One at a time, 14 crystals that contain caesium are calculated with PBEsol in VASP until one reaches a transverse speed of sound of 2.58 km/s, within 0.06 km/s. From earlier calculations, the candidates have the following volumes per atom:

```
candidate                  volume per atom (Å³)
CsNa3F4 (Pm-3m)                            18.1
Cs2CuAuO2 (C2/m)                           27.4
Cs3NaCl4 (Pm-3m)                           38.0
CsPbF3 (cubic perovskite)                  22.3
CsInSe2 (I4/mcm)                           32.4
Cs2InAgBr6 (Fm-3m)                         32.5
Cs2CdPbCl6 (Fm-3m)                         31.6
CsNbO3 (P4mm)                              17.6
CsRbAg4I6 (Amm2)                           37.9
Cs2SnF6 (Fm-3m)                            21.0
Cs3Br2Cl (P-3m1)                           36.9
Cs3P2Cl9 (P-3m1)                           28.7
Cs3KCl4 (Pm-3m)                            39.1
CsMnH3 (cubic perovskite)                  13.9
```

Within crystals that contain caesium, earlier results indicate that the transverse speed of sound is mostly lower where the volume per atom is larger. This guides which candidate comes next.

The first run, on CsNbO3, yields 2.46 km/s. This is too low, so the next candidate has a smaller volume per atom: CsMnH3, at 13.9 Å³. It gives 2.58 km/s. With this result, the crystal sought is found after two runs.